Which of 13 crystals of four elements has a maximum zone-centre phonon frequency without LO shift of 170.40 cm⁻¹, within 20.00 cm⁻¹? We calculate the maximum zone-centre phonon frequency without LO shift with MACE-MPA-0 in MACE, one candidate at a time.

Our starting point is the mean atomic mass of each candidate, listed below.

| candidate | structure | mean atomic mass (u) |
|---|---|---|
| Ti2NbSiC4 | P3m1 | 33.1 |
| InAuPd2Sn | P3m1 | 128.7 |
| Sr2YSbO6 | I4/m | 48.2 |
| YNbPb2O6 | Fm-3m | 69.2 |
| LiMgAuSn | F-43m | 86.7 |
| Zn2CdCoO4 | Pm | 45.8 |
| Au4SiGeSb4 | Amm2 | 137.6 |
| Mg2ZnGeO4 | Amm2 | 31.3 |
| Sr2TaAlTe6 | C2/m | 114.9 |
| Ni3PdSi3Ge | Pm | 54.9 |
| V2MnCoP2 | R3m | 46.3 |
| AlGa2AsN2 | P3m1 | 44.9 |
| Ge4TeSeS2 | I-4m2 | 70.2 |

Earlier results on crystals of four elements point to a trend: where the mean atomic mass is higher, the maximum zone-centre phonon frequency without LO shift is mostly lower. This trend guides the choice.

Our first choice, Mg2ZnGeO4, yields 535.67 cm⁻¹. We need a lower value, so we choose LiMgAuSn, with a higher mean atomic mass of 86.7 u. Its result is 277.66 cm⁻¹. A linear estimate from the last two results points to a mean atomic mass of about 109.7 u. We take Sr2TaAlTe6, at 114.9 u the closest remaining candidate, and obtain 229.94 cm⁻¹. The value is too high. Next comes InAuPd2Sn, whose mean atomic mass of 128.7 u is higher, and it gives 177.23 cm⁻¹. With this crystal the search is complete after four runs, since it is the one we are looking for.